This section asks one question. What thickness of a film with (110) faces gives TlBr (rock salt) a minimum direct gap of 3.48 eV, within 0.07 eV? Runs with HSE06@PBE in GPAW 26.7.0 settle it. The geometries come from an earlier relaxation with PBEsol. The available settings are 4.6, 9.3, 13.9 and 18.6 Å. No others can be used.

A first run at 4.6 Å gives 4.26 eV.

The search started from an extreme setting. That run gave a value that was too high. All remaining settings therefore lie on one side. The next choice was 9.3 Å, which gave 3.45 eV.

This is close enough to the target of 3.48 eV. The search stops here.